**Worked example: the pressure at which BN (P6_3/mmc) reaches a given density**

Worked exercise: using r2SCAN+rVV10 in VASP 6.6.1, determine the pressure for which the density of BN (P6_3/mmc) equals 2.475 g/cm³ to within 0.010 g/cm³. The settings at which a run can be made are 0, 1.5, 3 and 4.5 GPa, and none besides.

The opening run is made at 4.5 GPa, and it returns 2.524 g/cm³. As the current value is too high and pressure raises the density, the search moves to 3 GPa. This gives 2.471 g/cm³. This lies within the tolerance, so we are finished after two runs. If we interpolate between the calculated points, exactly 2.475 g/cm³ corresponds to about 3.11 GPa.